## Finding a suitable electron affinity among films that contain sodium

Among 12 films that contain sodium, we look for one with an electron affinity of 3.56 eV, within 0.10 eV. The electron affinity is calculated with r2SCAN using the unnamed plane-wave code, for one candidate after another. The table below lists the band gap of each candidate, taken from earlier calculations.

| candidate | crystal structure | film | band gap (eV) |
|---|---|---|---|
| ThNa2F6(10-10) | P-62m | 5.2 Å | 7.0 |
| BaNaP(10-10) | P-62m | 13.6 Å | 0.9 |
| NaLi2Sc3N3Cl3(010) | Cm | 5.0 Å | 2.5 |
| NaNbO3(11-20) | R3c | 8.2 Å | 3.3 |
| NaBiS2(11-20) | R-3m | 6.1 Å | 0.6 |
| NaCoO2(11-20) | R-3m | 5.8 Å | 0.5 |
| KNa2AsO4(100) | I-42m | 5.7 Å | 4.0 |
| Na2LiRh3O6(010) | C2/m | 14.1 Å | 0.2 |
| NaH(110) | rock salt | 8.5 Å | 3.2 |
| NaCdSb(010) | Pnma | 7.1 Å | 0.7 |
| NaSb(001) | P2_1/c | 11.0 Å | 1.1 |
| NaHO(010) | P2_1/m | 6.7 Å | 3.3 |

Among films that contain sodium, earlier results show a general pattern: where the band gap is larger, the electron affinity is mostly smaller. This helps guide the search. For the first candidate, ThNa2F6(10-10), the electron affinity is 0.96 eV. Below the target: a smaller band gap is needed, and NaLi2Sc3N3Cl3(010), at 2.5 eV, gives 2.50 eV. That is too low, so the next candidate should have a smaller band gap: NaCdSb(010), at 0.7 eV. It gives 3.55 eV. That is close enough to 3.56 eV, and the search ends with this crystal.